The mean nearest-neighbour distance of Si2Ge2SnC (Imm2) as a function of shear strain between [001] and [100]

This brief looks for the shear strain between [001] and [100] at which Si2Ge2SnC (Imm2) has a mean nearest-neighbour distance of 2.2370 Å, to within 0.0004 Å. The calculations use WC and are run with SIESTA. For reference, the available settings are 0, +1.5, +3 and +4.5 %, and no others.

At 0 %, the first calculation yields 2.2426 Å. A value above the target at the outermost setting leaves settings on one side only. The next, +1.5 %, yields 2.2399 Å. From the last two runs, a linear estimate gives roughly +3.1 %. The next run is at +3 %, the nearest available setting, with a result of 2.2372 Å. This falls within the tolerance, so the search is complete.

Below, the runs described in this text are set out in the order they were done.

```
strain (%)  mean nearest-neighbour distance (Å)
0                                        2.2426
1.5                                      2.2399
3                                        2.2372
```